# Screening films that contain iridium by density of states near the Fermi level

Which of 14 films that contain iridium has a density of states near the Fermi level of 0.564 states/eV per atom, within 0.030 states/eV per atom? We calculate the density of states near the Fermi level candidate by candidate with PBEsol in VASP.

The table below lists the mean nearest-neighbour distance of each candidate from earlier calculations.

<table>
<tr><th>candidate</th><th>crystal structure</th><th>film</th><th>mean nearest-neighbour distance (Å)</th></tr>
<tr><td>TiIrO4(010)</td><td>Cmmm</td><td>9.7 Å</td><td>1.9295</td></tr>
<tr><td>AlIr2Si2(10-10)</td><td>P-3m1</td><td>3.6 Å</td><td>2.3424</td></tr>
<tr><td>Pd2Ir3(111)</td><td>–</td><td>11 Å, Pd at the surface</td><td>2.6849</td></tr>
<tr><td>ZnIrRuSn(110)</td><td>P4mm</td><td>6.6 Å</td><td>2.6102</td></tr>
<tr><td>IrSn(10-10)</td><td>NiAs type</td><td>6.9 Å</td><td>2.6211</td></tr>
<tr><td>CoIrSi4(11-20)</td><td>R-3m</td><td>7.7 Å</td><td>2.2993</td></tr>
<tr><td>NiIrSi2(110)</td><td>Pmm2</td><td>6.7 Å</td><td>2.3253</td></tr>
<tr><td>PdIrGe2(010)</td><td>Pmc2_1</td><td>12.4 Å</td><td>2.4550</td></tr>
<tr><td>IrRu2Ge(110)</td><td>–</td><td>8 Å, Ge at the surface</td><td>2.6549</td></tr>
<tr><td>NiIrRuSi6(100)</td><td>Imm2</td><td>5.8 Å</td><td>2.3435</td></tr>
<tr><td>MgIr2Si(110)</td><td>Heusler</td><td>6.3 Å</td><td>2.5291</td></tr>
<tr><td>IrW(100)</td><td>Pmma</td><td>6.7 Å</td><td>2.6538</td></tr>
<tr><td>BaIr2B2(101)</td><td>I4/mmm</td><td>3.7 Å</td><td>2.2575</td></tr>
<tr><td>LaIrSi3(100)</td><td>I4mm</td><td>8.5 Å</td><td>2.5107</td></tr>
</table>

Earlier results indicate that, among films that contain iridium, the density of states near the Fermi level is mostly higher when the mean nearest-neighbour distance is larger. We let this guide the search. The first candidate is LaIrSi3(100), and its density of states near the Fermi level comes out as 0.479 states/eV per atom. Too low. Next comes ZnIrRuSn(110), with a larger mean nearest-neighbour distance of 2.6102 Å. We obtain 0.985 states/eV per atom. A linear estimate from the last two results places the target near a mean nearest-neighbour distance of 2.5274 Å. We take MgIr2Si(110), the closest remaining candidate at 2.5291 Å, and obtain 0.558 states/eV per atom. The result lies within the tolerance. We take this crystal as the answer and end the search.